Which share of Al replaced by Sc puts the lattice parameter a of AlBN2 (P3m1) at 3.04 Å, allowing 0.01 Å either way? Runs with PBEsol in VASP provide the answer. The calculations could be run only at 0, 33.3, 66.7 and 100 %.

The first run, at 66.7 %, gives 2.99 Å. This falls short of the target. With only one run, the right direction is unknown. A second run at 0 % gives 2.85 Å. Following a straight line through the last two points leads to about 91 %. The nearest setting on offer is 100 %, and it yields 3.04 Å. This result is close enough to the target of 3.04 Å. The search is over after three runs.

The table that follows sums up the runs, from first to last.

```
share replaced (%)  a (Å)
66.7                 2.99
0                    2.85
100                  3.04
```